Target: a volume per atom of 11.130 Å³ for GaN (wurtzite), within 0.020 Å³, to be reached by adjusting the pressure. Runs use Tersoff in LAMMPS. Calculations are available at 0, 2.5, 5, 7.5 and 10 GPa and at no other settings.

Starting at 0 GPa: 11.379 Å³. Next run: 2.5 GPa, chosen because the value is too high and pressure lowers the volume per atom. It gives 11.247 Å³.

The last two runs give a linear estimate of about 4.7 GPa. Nearest available: 5 GPa, with 11.123 Å³. This is within the tolerance, so the search ends.